The target is a uniaxial stress of -3.7 GPa for Ga2CS (R3m), with a tolerance of 0.3 GPa. We vary the strain along [0001] under uniaxial stress and calculate each setting with r2SCAN+D3(BJ) in GPAW. We can run the calculation at -2, -1, +1 and +2 %, and at no other setting.

The search begins at -1 %, with a result of -1.7 GPa.

The result so far is too high, and more stretching needs more tensile stress. On that basis the search continues with -2 %, which returns -3.6 GPa.

With this result inside the tolerance, the search is complete. It took two runs in total.